The target is a volume per atom of 15.08 Å³ for InN (wurtzite), within 0.02 Å³. The setting to vary is pressure. Each run uses PET-MAD-S 1.6 in UPET 0.3.1. The settings at which a calculation may be performed are restricted to 0, 1.5, 3 and 4.5 GPa.

The search begins at 0 GPa. There the value is 15.55 Å³.
So far the result was too high. It is known that pressure lowers the volume per atom. That pointed to 1.5 GPa as the next setting. The run gave 15.38 Å³.
The last two runs give a straight line. That line hits the target at roughly 4.1 GPa. So the next run is at 4.5 GPa. It yields 15.08 Å³.
This is within the tolerance. The search ends here.